**Screening crystals of space group Fm-3m for a wanted density**

For a set of 11 crystals of space group Fm-3m, the task is to find one with a density of 11.6 g/cm³, within 0.3 g/cm³. Candidates are calculated one by one with r2SCAN in VASP. Each candidate's mean atomic mass is known in advance and is given in the following table.

| candidate | mean atomic mass (u) |
|---|---|
| Sr2MgWO6 | 47.9 |
| ZrTiPb2O6 | 64.9 |
| Na2CoF6 | 24.3 |
| BaSrPb6 | 183.5 |
| TaAlPb2O6 | 71.8 |
| K3InCl6 | 44.5 |
| Ba2TiSnO6 | 53.7 |
| Ba2NiWO6 | 61.3 |
| Cu7W | 78.6 |
| Ba2ZnTeO6 | 56.4 |
| Pd7Sb | 108.3 |

Among crystals of space group Fm-3m, a higher mean atomic mass has mostly come with a higher density in earlier results. The search used this to decide which candidate to try. TaAlPb2O6 is calculated first, with a result of 9.9 g/cm³. The value lies below the target. The next candidate, Pd7Sb, has a higher mean atomic mass of 108.3 u and gives 11.6 g/cm³. The search stopped here, since this crystal gives the required value within the tolerance.